## SiGe (zinc blende): matching a target minimum direct gap by adjusting the thickness of a hydrogen-capped film with (110) faces

The question here is at which thickness of a hydrogen-capped film with (110) faces the minimum direct gap of SiGe (zinc blende) reaches 0.75 eV, within 0.03 eV. We answer it with LDA calculations in VASP 6.6.1. Before these calculations, all structures had been relaxed with PBE. Runs can be done at 4, 9.9, 15.9 and 21.8 Å, but not at any setting in between or beyond.

The first run, at 9.9 Å, gives 1.01 eV. Since the result is too high and the direction is not yet known, we make a second run at 4 Å. The result is 2.06 eV. Going this way did not help, so we try the other side at 15.9 Å and get 0.82 eV. The change helped, just not enough, so we push on to 21.8 Å. The result there is 0.74 eV. That meets the target of 0.75 eV. The search is complete after four runs.